A target density for LuAuSn (half-Heusler): search over the pressure

The density of LuAuSn (half-Heusler) is to be brought to 11.43 g/cm³, within 0.02 g/cm³. The required pressure is found by runs with r2SCAN, done in GPAW. Runs are possible only at 0, 1, 2 and 3 GPa.

The search is started at 0 GPa. The result is 11.30 g/cm³. 1 GPa is chosen next. The reason is that the current value is too low and pressure raises the density. The run at 1 GPa gives 11.42 g/cm³. With this, the tolerance is met after two runs. No further runs are made.